Among 11 crystals that contain cadmium, the search is for a crystal with a maximum zone-centre phonon frequency without LO shift of 370.9 cm⁻¹, allowing 7.0 cm⁻¹. Each candidate's maximum zone-centre phonon frequency without LO shift is computed in turn with Stillinger-Weber in LAMMPS. The table below lists the candidates together with their bulk modulus, as obtained in earlier calculations.

```json
[
  {"candidate": "Cd2Hg2SeS3", "structure": "Pmm2", "bulk modulus (GPa)": 61},
  {"candidate": "ZnCd3Te3Se", "structure": "R3m", "bulk modulus (GPa)": 48},
  {"candidate": "Cd2Hg2Te3S", "structure": "Pm", "bulk modulus (GPa)": 48},
  {"candidate": "CdHgSeS", "structure": "Pmm2", "bulk modulus (GPa)": 58},
  {"candidate": "Zn2Cd2TeSeS2", "structure": "Amm2", "bulk modulus (GPa)": 67},
  {"candidate": "Cd6TeSe3S2", "structure": "P31m", "bulk modulus (GPa)": 54},
  {"candidate": "ZnCdHgTe3", "structure": "Imm2", "bulk modulus (GPa)": 46},
  {"candidate": "Zn3Cd2Te2S3", "structure": "R3m", "bulk modulus (GPa)": 80},
  {"candidate": "Zn5Cd5Te8S2", "structure": "Cm", "bulk modulus (GPa)": 52},
  {"candidate": "Zn4Cd3Se3S4", "structure": "R3m", "bulk modulus (GPa)": 72},
  {"candidate": "CdS", "structure": "zinc blende", "bulk modulus (GPa)": 61}
]
```

For crystals that contain cadmium, earlier work suggests a general tendency: where the bulk modulus is higher, the maximum zone-centre phonon frequency without LO shift is mostly higher as well. The search makes use of this.

1. For Zn3Cd2Te2S3, the first crystal examined, the result is 436.6 cm⁻¹.
2. Since the value is too high, the next candidate should have a lower bulk modulus. Zn2Cd2TeSeS2, with 67 GPa, gives 420.0 cm⁻¹.
3. Too high, then. Moving to a lower bulk modulus leads to CdHgSeS (58 GPa), for which the calculation returns 354.2 cm⁻¹.
4. Too low, then. Moving to a higher bulk modulus leads to Cd2Hg2SeS3 (61 GPa), for which the calculation returns 372.2 cm⁻¹.

This is the crystal the search was meant to find, and it took four runs to reach it.